## Searching crystals of space group Imm2 for a target Debye temperature

Goal: a Debye temperature of 347.57 K ± 10.00 K among 9 crystals of space group Imm2. Candidates are calculated one by one (PET-OMat-S, UPET 0.3.1).

Already available for all candidates is the mean atomic mass:

\begin{tabular}{lr}
\hline
candidate & mean atomic mass (u) \\
\hline
MnFeNi2 & 57.0 \\
Co3Re & 90.8 \\
NiPdPtSi6 & 58.7 \\
Ga2InN3 & 49.4 \\
Al3SbAs2 & 58.8 \\
Si2GeSnC2 & 45.3 \\
Al5AsP3N & 31.7 \\
Ga2InP3 & 57.9 \\
Ga2InAs3 & 79.8 \\
\hline
\end{tabular}

Earlier results for crystals of space group Imm2 show that those with a higher mean atomic mass mostly have a lower Debye temperature. This guides the choice.

Start with MnFeNi2: 476.42 K. The result is too high. Ga2InAs3, with the higher mean atomic mass of 79.8 u, follows and gives 274.86 K. The result is too low. Al3SbAs2, with the lower mean atomic mass of 58.8 u, follows and gives 342.56 K. The result meets 347.57 K within the tolerance, and this crystal is the one looked for.